**Finding a set maximum zone-centre phonon frequency without LO shift among crystals of space group R3m**

This entry searches 9 crystals of space group R3m for one with a maximum zone-centre phonon frequency without LO shift of 1381.7 cm⁻¹, within 20.0 cm⁻¹. Candidates are calculated one by one with MACE-MPA-0 in MACE. Known mean nearest-neighbour distance, taken from earlier calculations, per candidate:

```json
[
  {"candidate": "SiPb3", "mean nearest-neighbour distance (Å)": 2.78},
  {"candidate": "Al2BiSb", "mean nearest-neighbour distance (Å)": 2.71},
  {"candidate": "Ga2BiSb", "mean nearest-neighbour distance (Å)": 2.70},
  {"candidate": "Sn4SeS7", "mean nearest-neighbour distance (Å)": 2.61},
  {"candidate": "In2BiSb", "mean nearest-neighbour distance (Å)": 2.88},
  {"candidate": "In4SbP2N", "mean nearest-neighbour distance (Å)": 2.46},
  {"candidate": "HfTa2WC4", "mean nearest-neighbour distance (Å)": 2.23},
  {"candidate": "Cd2Pb3SeS4", "mean nearest-neighbour distance (Å)": 2.87},
  {"candidate": "BaCO3", "mean nearest-neighbour distance (Å)": 1.60}
]
```

For crystals of space group R3m, earlier results indicate that the maximum zone-centre phonon frequency without LO shift is mostly lower where the mean nearest-neighbour distance is larger. The search uses this to decide which candidate to try.

In4SbP2N is calculated first. It gives 516.4 cm⁻¹. Too low. Next is a crystal with a smaller mean nearest-neighbour distance, BaCO3 at 1.60 Å. Result: 1378.3 cm⁻¹. This is the crystal searched for. The search ends.